Using the unnamed code with PBEsol, a series of runs for Al (fcc) was made to locate the strain along [001] under uniaxial stress that gives a basal-plane Drude plasma energy of 12.462 eV to within 0.010 eV. Only the settings -2, -1, +1 and +2 % were accessible in the calculations.

The first run, at -1 %, gives 12.438 eV. One value that is too low does not indicate how the setting should change, so -2 % is tried next and gives 12.487 eV. Although 12.462 eV falls between the results for the neighbouring settings -2 % and -1 %, neither comes within the tolerance. Of the two, -1 % is closer, giving 12.438 eV. Interpolating linearly between them places the target at about -1.5 %.